### Finding a crystal with a chosen band gap among crystals that contain silicon

Out of 16 crystals that contain silicon, I looked for one with a band gap of 6.28 eV, within 0.20 eV. Each candidate was calculated in turn using PBE0@PBE in GPAW 26.7.0. All structures had first been relaxed with r2SCAN, and these relaxed structures were then used for the calculations.

For each candidate, the known mean atomic mass is shown in the table below.

```
candidate    structure  mean atomic mass (u)
SiGeO4              C2                 27.45
Si2Sn2SO7           Cm                 36.47
CdSi2SnO7           C2                 36.30
HfSiS4        I4_1/amd                 55.80
SiO2            P3_221                 20.03
HfSiO4            Pmma                 45.10
SnSiO4              Pc                 35.13
SnSiO4         P-42_1m                 35.13
SnSiO4            Cmmm                 35.13
ZrSi3GeSnN8        R3m                 34.21
HfSi2O6           C222                 36.74
SiO2            rutile                 20.03
Si3SnO8          P-4m2                 27.58
Si3Ge3N8          Imm2                 29.59
Si11Ge5             Pm                 42.01
Al2SiO5           Pnnm                 20.26
```

The choice of candidates was guided by earlier results for crystals that contain silicon, in which a higher mean atomic mass is mostly accompanied by a smaller band gap.

1. I began with SiO2 (P3_221), which gives 8.56 eV.
2. As this is too high, a crystal with a higher mean atomic mass was needed, and Si3Ge3N8, at 29.59 u, gives 4.13 eV.
3. Based on a straight line through the last two results, the mean atomic mass needed is about 24.95 u. The closest remaining candidate is SiGeO4 (27.45 u), giving 7.25 eV.
4. The value is above the target, so the next candidate has a higher mean atomic mass. This is Si3SnO8 (27.58 u), which gives 6.30 eV.

Since this is within the tolerance, the search ended here with the crystal that was being looked for, having needed four runs.